Which strain along [010] under uniaxial stress puts the volume per atom of Si3Ge5 (Cm) at 21.584 Å³, allowing 0.020 Å³ either way? Runs with AM05 in SIESTA provide the answer. The calculations could be run only at -3, -2, -1 and 0 %.

At −2 %, the first calculation yields 21.738 Å³. So far the value is too high. Physics tells us that stretching a crystal usually gives it more volume. That points the search toward −3 %. The run there gives 21.596 Å³. That is within the tolerance, so the search ends here.